# Which of the films that contain cadmium has the wanted ionisation energy

Question: which of 10 films that contain cadmium has an ionisation energy of 7.2 eV, within 0.1 eV? The ionisation energy is calculated with PBE in CP2K, one candidate at a time. The structures were relaxed beforehand with PBEsol, a different method.

From earlier calculations, the candidates have the following band gaps:

\begin{tabular}{lrrr}
\hline
candidate & crystal structure & film & band gap (eV) \\
\hline
ZnCdSeS(11-20) & P3m1 & 4.0 Å & 2.6 \\
TaVCdO6(010) & Cm & 7.4 Å & 2.4 \\
Cd2SnTeSe2(11-20) & P3m1 & 4.2 Å & 2.0 \\
Cd5Te2SeS2(11-20) & R3m & 4.3 Å & 2.1 \\
ZnCdHgS3(11-20) & P3m1 & 4.0 Å & 2.0 \\
Cd2SnO4(010) & Pbam & 5.0 Å & 0.9 \\
Cd5Se2S3(11-20) & R3m & 4.2 Å & 2.1 \\
V2Cd2O7(110) & C2/m & 10.9 Å & 2.7 \\
Zn3CdHgS5(11-20) & R3m & 3.9 Å & 2.3 \\
Cd2AsBr(11-20) & P3m1 & 8.3 Å & 0.4 \\
\hline
\end{tabular}

Since a larger band gap has mostly meant a higher ionisation energy for films that contain cadmium in earlier results, the next candidate is picked by its band gap.

1. The search starts with ZnCdSeS(11-20), which gives 6.1 eV.
2. To go up, the next choice is V2Cd2O7(110), whose band gap of 2.7 eV is larger. It gives 7.2 eV.

The result meets the target of 7.2 eV, which ends the search with this crystal.